Calculations with PBEsol, run in the unnamed plane-wave code, were set up to find the share of Te replaced by Se at which the formation energy of Li2YSbTe4 (P2/m) reached -0.9579 eV/atom, give or take 0.0100 eV/atom. Only a fixed set of settings was available for the simulations: 0, 25, 50, 75 and 100 %.

A first calculation at 100 % yielded -1.1798 eV/atom. Since the first run, at one end of the settings, had landed too low, the remaining candidates all lay on one side of it. The calculation at 75 % followed and returned -1.0840 eV/atom. A straight line through the last two runs reached the target at about 42 %. The nearest available setting was 50 %, which gave -0.9804 eV/atom. The change was in the right direction but too small, so 25 % was tried next and gave -0.9545 eV/atom. This matched -0.9579 eV/atom closely enough, and the search was complete.